## Selecting one of the crystals that contain sulfur by its formation energy

Among 15 crystals that contain sulfur, the aim is to find one whose formation energy is -0.265 eV/atom, within 0.040 eV/atom. Each candidate is calculated in turn with LDA using CP2K. Below, each candidate is listed with its mean atomic mass, which is known beforehand.

```
candidate    structure  mean atomic mass (u)
In4CdAs4S          R3m                 90.34
GeSO            P4/nmm                 40.23
Ga2SeS           P-3m1                 62.62
Ga4Te2SeS         P3m1                 80.64
MgIn2S4         spinel                 54.60
Sc2AlGaS6           R3                 37.90
Cd4Pb2Se3S3       P3m1                 99.76
Mg3ZnS4          P-43m                 33.32
Zn2Si2Te3S3       C2/m                 66.59
GePbS3              Cm                 75.20
Sb4SeS            P3m1                 99.68
Mg3PbS4          Pm-3m                 51.04
Cr4S3Br4O         Pmm2                 53.31
In2CuS4         spinel                 60.20
ZnPb2Te2S        P-3m1                127.84
```

The choice is guided by a trend seen in earlier results for crystals that contain sulfur: those with a higher mean atomic mass mostly show a higher formation energy.

1. The calculation for GePbS3, the first candidate, gives -0.325 eV/atom.
2. Since the value is too low, the search turns to a higher mean atomic mass, choosing Ga4Te2SeS (80.64 u). It gives -0.445 eV/atom.
3. This step, to Ga4Te2SeS, went against the rule of thumb and away from the target. The mean atomic mass is therefore not everything, and the search continues. To bring the value up, a crystal with a higher mean atomic mass is chosen: In4CdAs4S, at 90.34 u. It gives -0.292 eV/atom.

Since the value is within the tolerance, this crystal is the answer, and no further crystals need to be checked.